Finding the pressure at which ZrTi3O8 (C2/m) reaches a target minimum direct gap

To locate the pressure at which ZrTi3O8 (C2/m) attains a minimum direct gap of 2.07 eV within 0.01 eV, we performed PBE calculations in FLEUR at several settings. The geometries entering the calculations had been obtained earlier by relaxation with LDA. Within the present set of calculations, the setting can take only the values 0, 3, 6 and 12 GPa, and values in between are not accessible.

The first run, at 0 GPa, gives 2.04 eV.

With the first run placed at the outermost setting and its result below the target, every remaining candidate lies on one side. The next step is 3 GPa, and it gives 2.07 eV.

With this value inside the tolerance, the search is complete after two runs.